Consider GeO2 (P3_221). Calculations with PBE in Quantum ESPRESSO are used to find the share of Ge replaced by Ti at which its lattice parameter c equals 5.77 Å, to within 0.03 Å. Only the settings 0, 33.3, 66.7 and 100 % are open to calculation, so the search proceeds over this list alone.

The first run, at 100 %, gives 6.31 Å. The first run sat at the very edge of the available settings, and its value came out too high. That leaves only one direction in which to move, so the next run uses 33.3 %. The result is 5.87 Å.

Since the last step helped but fell short, we go on to 0 %, which gives 5.76 Å. That is close enough to 5.77 Å to meet the tolerance, and the search is therefore finished.